Selecting among crystals that contain cobalt by density

Task: find which of 15 crystals that contain cobalt has a density of 11.65 g/cm³, within 0.20 g/cm³. Density is calculated one candidate at a time with PBEsol in the unnamed code. Mean atomic mass is already known for each candidate:

```
candidate            mean atomic mass (u)
FeCo6Pt (Cmcm)                         76
Ti2TaCo3 (Cm)                          76
Co10NiPd5 (Pm)                         74
CoMo (P4/mmm)                          77
Mn2ZnCoGe2 (P-6m2)                     63
LuCo2 (cubic Laves)                    98
CoPdIrRuSi8 (Pmm2)                     57
FeCo2Ge (Heusler)                      62
Co4Si3Ge (R3)                          49
CoCu4 (I4/m)                           63
Hf2CoPt3Si4 (Cm)                      111
Sc4CoIr7 (C2/m)                       132
CoPtSi2 (Pmn2_1)                       78
MgCoHg2O4 (Cm)                         69
TiCo (P4/nmm)                          53
```

Earlier results for crystals that contain cobalt mostly pair a higher mean atomic mass with a higher density. The next candidate is chosen on that basis.

Starting with CoPdIrRuSi8, the calculated density is 6.53 g/cm³. The result is below target. Next is Hf2CoPt3Si4, with a higher mean atomic mass of 111 u, giving 12.35 g/cm³. From a straight line through the last two points, the target lies at a mean atomic mass of roughly 105 u. LuCo2, with 98 u, comes closest and gives 11.60 g/cm³. This is close enough to 11.65 g/cm³. The crystal sought has been found after three runs.